Question: at which strain along the line at right angles to a shortest lattice vector under uniaxial stress does the minimum direct gap of As2S3 (single layer) reach 3.233 eV, within 0.004 eV? The answer is obtained from HSE06@PBE calculations in GPAW 26.7.0. The crystal structures were relaxed beforehand with PBEsol. Calculations are available only at -1, 0, +1 and +2 %.

The first run, at -1 %, gives 3.175 eV. Run 1 was placed at a boundary setting and returned a value below the target. All remaining candidates lie on one side of it. The next run, at +1 %, returned 3.231 eV. The deviation from the target 3.233 eV is within the tolerance, so the search stops here.